# Finding the share of Sr replaced by Ba that gives SrZrO3 (Pnma) the wanted lattice parameter c

We're searching for the share of Sr replaced by Ba that gives SrZrO3 (Pnma) a lattice parameter c of 5.963 Å, plus or minus 0.008 Å, by running PBE in Quantum ESPRESSO 7.5 at several settings. The set of possible runs is limited to 0, 25, 50, 75 and 100 %.

So first we try 0 %. That gives 5.823 Å. So the opening run was at the edge of the range, and it gave too low a value. There is no room to go further out, which means every remaining candidate is on one side. We take 25 % next and get 5.875 Å.

If we draw a straight line through the last two runs, it reaches the target at about 67 %. The nearest setting we can use is 75 %, and that gives 5.961 Å. Since this is within the tolerance of the target value, there is no need for another run.